**Finding the pressure at which Zn8SeS7 (P3m1) reaches a target density**

We look for the pressure that brings the density of Zn8SeS7 (P3m1) to 4.92 g/cm³ (tolerance 0.04 g/cm³), using PBEsol in VASP. Runs are possible only at 0, 5, 10, 15 and 20 GPa.

Starting at 0 GPa, the calculation returns 4.37 g/cm³. Because pressure raises the density, a value that is too low calls for a step toward 10 GPa. That run yields 4.85 g/cm³. The step moves toward the target but stops short, so we go further, to 20 GPa, and obtain 5.21 g/cm³. The runs at 10 GPa and 20 GPa enclose the target. Between them lies 15 GPa, which gives 5.04 g/cm³. No setting reaches 4.92 g/cm³ within the tolerance. 10 GPa and 15 GPa are neighbours, and their results bracket the target, but neither lies within the tolerance. The closest is 10 GPa, with 4.85 g/cm³. A straight line between the two results reaches 4.92 g/cm³ at about 11.8 GPa.